### A crystal with a set density among crystals that contain oxygen

Candidates: 14 crystals that contain oxygen. Wanted: a density of 2.4 g/cm³, tolerance 0.3 g/cm³. The density is computed candidate by candidate with r2SCAN+D3(BJ) in VASP.

The mean atomic mass is already known for every candidate:

```
candidate,structure,mean atomic mass (u)
NaHf2HO5,Cm,51
LiNbSe2O7,Cmcm,34
LiGeBO4,I-4,22
H5C5N3O,P-1,9
MgSnO3,R32,38
KLaO2,R-3m,53
CuSn5O6,P4mm,63
H2SO3,P1,14
PbO,P4/nmm,112
PtO2,CdI2 type,76
SeCO,R3m,36
Li2O,Pn-3m,10
Li2Bi2SO3,Imm2,64
Cu2O,Pn-3m,48
```

Guide for this search: among crystals that contain oxygen, those with a higher mean atomic mass mostly have a higher density. This comes from earlier results.

Candidate 1 is Cu2O. The calculated density is 6.2 g/cm³.

That is too high. Next comes a crystal with a lower mean atomic mass: H5C5N3O, at 9 u. It gives 1.6 g/cm³.

Drawing a straight line through the last two results gives a mean atomic mass of about 16 u. H2SO3, at 14 u, is the nearest candidate left. Its result is 2.2 g/cm³.

This is the crystal the search was for. The search ends.